The search covers 12 crystals of space group Fm-3m. Its aim is a heat capacity at 300 K of 23.75 J/(K·mol of atoms), within 0.09 J/(K·mol of atoms). Each step is one calculation with PET-OMAD-S in UPET 0.3.1.

Earlier calculations provide the volume per atom for all candidates. The table gives them.

| candidate | volume per atom (Å³) |
|---|---|
| ZnPt6Sn | 15.26 |
| Ba2TiSnO6 | 13.29 |
| NbW3 | 16.10 |
| Li3Au | 14.99 |
| Sr6SnPbO2 | 26.57 |
| LaYSn6 | 25.89 |
| Cr3Mo | 12.24 |
| Nb3Mo | 16.87 |
| V3Mo | 13.47 |
| Ta3Mo | 16.94 |
| CrMo3 | 14.36 |
| CrW3 | 14.70 |

For crystals of space group Fm-3m, the volume per atom and the heat capacity at 300 K tend to rise together. A larger volume per atom usually means a higher heat capacity at 300 K. The search uses this pattern. The first candidate is LaYSn6. Its heat capacity at 300 K comes out as 25.29 J/(K·mol of atoms). The target is lower. Hence Ta3Mo is tried, whose volume per atom is smaller at 16.94 Å³. Its value is 24.39 J/(K·mol of atoms). The value is too high. The search moves to a smaller volume per atom. For CrMo3, with 14.36 Å³, the result is 23.25 J/(K·mol of atoms). The last two results, joined by a straight line, suggest a volume per atom of about 15.49 Å³. Among those left, ZnPt6Sn (15.26 Å³) is closest, and it gives 25.05 J/(K·mol of atoms). The linear estimate from the last two results is a volume per atom of roughly 14.61 Å³. CrW3, with 14.70 Å³, is the closest of those left, and its result is 23.68 J/(K·mol of atoms). The crystal matches the target within the tolerance. No further candidates are needed.